# CaCdBr4 (single layer): adjusting the share of Ca replaced by Sr to match a given mean nearest-neighbour distance

Let us find the share of Ca replaced by Sr at which CaCdBr4 (single layer) reaches a mean nearest-neighbour distance of 2.8728 Å, to within 0.0010 Å. We try settings one at a time, calculating each with GPAW 26.7.0 at the PBE level. For this exercise, a calculation can be done at 0, 25, 50, 75 and 100 %, but not in between or beyond these values.

Our first try is at 25 %, and it comes out at 2.8504 Å.

That is too low. From one run we cannot tell which way to go, so we try 75 % next. It gives 2.8640 Å.

Still short of the target after a step in the right direction. We try 100 %, further on, and get 2.8733 Å.

We are within the tolerance now, and the search stops.